We determine, with PBEsol in GPAW, the share of O replaced by S at which Mg2ZnCdO4 (Pm) attains a density of 3.295 g/cm³ to within 0.070 g/cm³. Calculations are available only at 0, 25, 50, 75 and 100 %.

The first run, at 50 %, gives 3.969 g/cm³. The result lies above the target. To find the direction, we calculate at 25 % and obtain 4.298 g/cm³.

The direction was wrong. On the opposite side, at 75 %, the result is 3.605 g/cm³. Linear estimation puts the target at about 97 %. The nearest setting available is 100 %, giving 3.315 g/cm³. The result lies within tolerance, so the search stops after four runs.